This section asks what strain along [110] under uniaxial stress brings the effective hole mass of TaNbB2O8 (I-4m2) to 1.759 mₑ. A tolerance of 0.004 mₑ applies, and the calculations use PBEsol in SIESTA. Before these calculations, all structures had been relaxed with LDA. Calculations are available only at -1, 0, +1 and +2 %.

At 0 %, the first calculation gives 1.817 mₑ. The result lies above the target. A single run gives no direction, so the next run is at -1 %. This yields 1.880 mₑ. A linear estimate from the last two results points to about +0.9 %. The closest setting that can be used is +1 %. It yields 1.772 mₑ. The last change brought the value closer without reaching the target. A further step to +2 % gives 1.751 mₑ. The search ends without a setting inside the tolerance. The target of 1.759 mₑ falls between the results for the adjacent settings +1 % and +2 %. The better of these is +2 %, which gives 1.751 mₑ. Interpolating linearly between them gives roughly +1.6 %.